## Tuning the band gap of ZnSiN2 (Pna2_1) by share of Zn replaced by Mg

The question is at which share of Zn replaced by Mg the band gap of ZnSiN2 (Pna2_1) equals 3.489 eV, to within 0.010 eV. It is answered by PBE calculations carried out in CP2K. The geometries are those obtained from an earlier relaxation with PBEsol. Runs are available only at the following settings: 0, 25, 50, 75 and 100 %.

First run: setting 100 %, result 4.149 eV. Run 1 was made at an extreme setting, and its result was too high. The search therefore continues on one side only, with 75 %. Result: 3.795 eV. A straight line through the last two runs reaches the target at about 53 %. The nearest available setting is 50 %, which gives 3.593 eV. Moving further in the same direction, to 25 %, gives 3.518 eV. The change was in the right direction but too small. Continuing to 0 % gives 3.483 eV. The search is terminated: the tolerance is satisfied after five runs.